Finding the biaxial strain in the (001) plane at which WMoSi4 (P2) reaches a target mean nearest-neighbour distance

At which biaxial strain in the (001) plane the mean nearest-neighbour distance of WMoSi4 (P2) comes to 2.500 Å, within 0.003 Å, is settled here by calculations with PBEsol in GPAW 26.7.0. Within this work, runs are possible at -2.4, -1.6, -0.8 and 0 % and at no other settings.

With 0 % as the first setting, the result is 2.556 Å. It is known that stretching a crystal usually moves its atoms apart. With the present value too high, the next run therefore uses -1.6 %, which yields 2.520 Å.

According to a linear estimate from the last two runs, the target lies near -2.49 %. The closest available setting, -2.4 %, gives 2.502 Å. Since this result is close enough to the target of 2.500 Å, the search ends.